### Finding the strain along [001] under uniaxial stress that gives TiTaWSi6 (P2) the transverse strain we want

This example shows how to search for the strain along [001] under uniaxial stress that brings the transverse strain of TiTaWSi6 (P2) to −0.501 %, within 0.050 %. Each run is a PET-OMat-S calculation in UPET. We are limited to a fixed set of settings here, namely -3, -1.5, +1.5 and +3 %, so no other values can be chosen.

At +1.5 %, the first run comes out at −0.243 %.

With the value currently too high, we can use the fact that a crystal that is stretched in one direction usually shrinks across it. This points us to +3 %, which gives −0.472 %. This is within the tolerance, so the search ends here.